This search goes through 16 crystals of space group Cm to find one with an effective hole mass of 0.64 mₑ, within 0.06 mₑ. The effective hole mass is calculated with PBEsol in SIESTA 5.4.2, one candidate at a time.

Since the band gap of each candidate was calculated earlier, we can list it right away:

| candidate | band gap (eV) |
|---|---|
| Zn6Te3SeS2 | 1.027 |
| K4AgAuBiSb | 1.017 |
| ZrHfTi2O8 | 2.675 |
| AlIn2AsP2 | 0.921 |
| AlIn2N3 | 0.673 |
| NaLaZr2O6 | 3.337 |
| ScAl2GaIn2N6 | 1.669 |
| ScInS3 | 0.959 |
| Al4InSb5 | 1.115 |
| Al7BN8 | 4.078 |
| Al2Ga3As4P | 1.205 |
| Al4GaP5 | 1.465 |
| Si4Ge5Sn | 0.321 |
| MgZn2Be2O5 | 2.364 |
| YGaInN3 | 1.782 |
| Tl3Cu5O4 | 0.361 |

Earlier results for crystals of space group Cm show that those with a larger band gap mostly have a larger effective hole mass. We can use this to guide the choice.

To start, we calculate Al4GaP5 and obtain 0.31 mₑ.

Because the result is too low, we choose YGaInN3, whose band gap of 1.782 eV is larger. Its result is 1.72 mₑ.

From the last two results, a linear estimate points to a band gap of roughly 1.539 eV. We try ScAl2GaIn2N6, whose band gap of 1.669 eV is nearest, and obtain 0.65 mₑ.

That value is close enough to the target of 0.64 mₑ, and this crystal is the one the search was after. It took three runs.